At what biaxial strain in the (001) plane does the density of Cu3Au (Cu3Au type) reach 12.579 g/cm³, within 0.010 g/cm³? Calculations with AM05 in SIESTA answer this. No setting other than 0, +1.2, +2.4 and +3.6 % is open for a run.

Starting at 0 % gives a value of 12.629 g/cm³. A value that is too high calls for a change of setting. It is known that stretching a crystal usually lowers its density. This points to +2.4 %. With +2.4 %, the value is 12.494 g/cm³. The next setting comes from a straight line through the last two runs, which gives about +0.9 %. The nearest available choice is +1.2 %. The run there gives 12.575 g/cm³. The result meets the target within the tolerance. No further runs are needed.